Finding the biaxial strain in the (001) plane that gives YAlO3 (Imma) a target strain normal to the plane

For YAlO3 (Imma), I searched for the biaxial strain in the (001) plane that brings the strain normal to the plane to -0.577 % ± 0.100 %. All runs used MACE-MPA-0 in MACE. Calculations can be carried out at -2, -1, +1 and +2 % and at no other setting.

At -2 %, the first result was 1.081 %. The value so far is too high. Since a crystal that is stretched in a plane usually gets thinner across it, I moved to +1 %, which gave -0.545 %. The result lies within the tolerance of the target, so no further runs are needed.